Our target is a Fermi velocity of 8.27 ×10⁵ m/s for ScAl3 (Cu3Au type), with a tolerance of 0.02 ×10⁵ m/s. The quantity to vary is the pressure. Calculations are done with LDA in CP2K 2026.2. The calculations are limited to the settings 0, 2.5, 5 and 10 GPa.

A first calculation at 0 GPa yields 7.80 ×10⁵ m/s.

A first result below the target at the outermost setting leaves only one direction open. The search therefore turns to 5 GPa and finds 8.13 ×10⁵ m/s.

We keep going in the same direction, to 10 GPa. The value there is 8.28 ×10⁵ m/s.

This lies within the tolerance, so we are done.

The exact target of 8.27 ×10⁵ m/s would correspond, by interpolation, to about 9.67 GPa.